We vary the pressure for FeNiPd2 (P2/m). The goal is a density of 10.63 g/cm³, within 0.03 g/cm³. The calculations use vdW-DF-C09 in SIESTA 5.4.2. Settings in between cannot be run. The allowed settings are 0, 4, 8 and 12 GPa.

The first setting tried is 0 GPa. It yields 10.43 g/cm³. The last result was too low. The next step follows from the fact that pressure raises the density. We therefore try 4 GPa. The run gives 10.64 g/cm³. The tolerance is met. The search took two runs in total. An interpolation between the runs puts exactly 10.63 g/cm³ at about 3.81 GPa.